Which of 10 indium-doped crystals has a maximum gap near the Fermi level of 0.636 eV, within 0.090 eV? The maximum gap near the Fermi level is calculated with r2SCAN in the unnamed code, one candidate at a time.

Earlier calculations provide the following distance to the site's neighbours for the candidates.

```
candidate,crystal structure,defect,mean distance to neighbours (Å)
MgCdSn2O6,R3,"In-doped, cell of 40 atoms",2.171
BeAg2SnS4,I-4,"In-doped, cell of 32 atoms",2.464
Zn2SiSnO6,R3,"In-doped, cell of 40 atoms",2.102
BeCdGe2As4,I-4,"In-doped, cell of 40 atoms",2.612
Ta2O5,C2/c,"In-doped, cell of 28 atoms",2.127
ZrPdSn,half-Heusler,"In-doped, cell of 24 atoms",2.772
Zr3GeO8,Cmmm,"In-doped, cell of 48 atoms",2.164
AlGa5N6,Cm,"In-doped, cell of 48 atoms",2.105
Si3SnO8,Immm,"In-doped, cell of 48 atoms",2.047
Si3GeSn2N8,Pm,"In-doped, cell of 28 atoms",2.054
```

For indium-doped crystals, earlier results indicate that the maximum gap near the Fermi level is mostly smaller where the distance to the site's neighbours is larger. This serves as a guide.

1. For the first candidate, In-doped Zr3GeO8, the calculated maximum gap near the Fermi level is 2.945 eV.
2. A value above the target calls for a larger distance to the site's neighbours. The choice is In-doped BeCdGe2As4, whose distance to the site's neighbours is 2.612 Å, and its result is 0.601 eV.

This crystal is the one sought, and the search ends.